At which biaxial strain in the (001) plane does the volume per atom of Rb2Se (antifluorite) reach 43.566 Å³, within 0.060 Å³? Calculations with r2SCAN in GPAW answer this. The possible settings are -0.75, 0, +0.75 and +1.5 %. Values between them were not calculated.

At -0.75 %, the first result is 42.816 Å³. The result so far was too low. Since stretching a crystal usually gives it more volume, the next run used 0 %. It gave 43.200 Å³. The last two runs define a straight line. It meets the target at about +0.71 %. The next run is at +0.75 %, the nearest setting. The result is 43.586 Å³. This is within the tolerance, and the search ended.